### BeTe (zinc blende): solving for the pressure at a wanted change in volume per atom

Target: change in volume per atom of BeTe (zinc blende) equal to -0.829 % within 0.100 %, varying pressure. Method PET-OMAD-S+D3(BJ), code UPET 0.3.1. The setting can only take the values 0.5, 1, 1.5 and 2 GPa.

First run, at 1 GPa: -1.518 %. The value is below target. To find the direction, a second run at 1.5 GPa gives -2.239 %.

The last two runs, joined by a straight line, reach the target at roughly 0.52 GPa. At 0.5 GPa, the nearest possible setting, the result is -0.769 %. That is close enough to -0.829 % to be within the tolerance, so no further runs are needed.